The aim is to find, among 10 cadmium-doped crystals, a crystal whose substitution energy is 6.71 eV to within 0.30 eV. Candidates are calculated one after another using MACE-MPA-0 in MACE.

The change in volume per atom of each candidate is known from earlier calculations and is listed below.

| candidate | crystal structure | defect | change in volume (%) |
|---|---|---|---|
| Sc2AlIn2N5 | R3m | Cd-doped, cell of 40 atoms | 2.421 |
| AlInBAs3 | P3m1 | Cd-doped, cell of 24 atoms | −0.412 |
| Li2Mg | Cmcm | Cd-doped, cell of 36 atoms | −0.781 |
| TiAl2O5 | Cmcm | Cd-doped, cell of 48 atoms | 4.842 |
| LiPt2 | cubic Laves | Cd-doped, cell of 24 atoms | 0.827 |
| Ag | fcc | Cd-doped, cell of 27 atoms | 0.559 |
| AlGa2N3 | Immm | Cd-doped, cell of 30 atoms | 3.246 |
| AlGa3O6 | R3 | Cd-doped, cell of 40 atoms | 3.805 |
| Al2CuIr | Cmme | Cd-doped, +1.2% biaxial strain in the (010) plane, cell of 32 atoms | 1.310 |
| Sc2AlN3 | P-3m1 | Cd-doped, cell of 24 atoms | 4.670 |

For cadmium-doped crystals, previous results indicate that the substitution energy is mostly higher where the change in volume per atom is larger. The choice of candidates is guided accordingly. Calculation begins with Cd-doped Sc2AlIn2N5, which gives 3.65 eV. The result is too low, so a crystal with a larger change in volume per atom is taken next: Cd-doped TiAl2O5, with a change in volume per atom of 4.842 %. It gives 6.55 eV. This is the crystal that was sought, and the search ends here.